### Adjusting biaxial strain in the (0001) plane to reach a target band gap in AlGaIn2O6 (R3)

At which biaxial strain in the (0001) plane does the band gap of AlGaIn2O6 (R3) reach 2.08 eV, within 0.01 eV? We answer this with calculations using PBE in ABINIT 10.8.3. For this question, the set of allowed settings is fixed: -3, -2, -1 and 0 %.

The first run, at 0 %, gives 1.98 eV. The result of the first run, made at the edge of the range of settings, was below the target. This leaves settings on one side only. Of these, −2 % is run next, with the result 2.18 eV. A straight line through the last two runs reaches the target at about −1.0 %. The nearest available setting is −1 %, and it gives 2.08 eV. This is within the tolerance, so the search ends.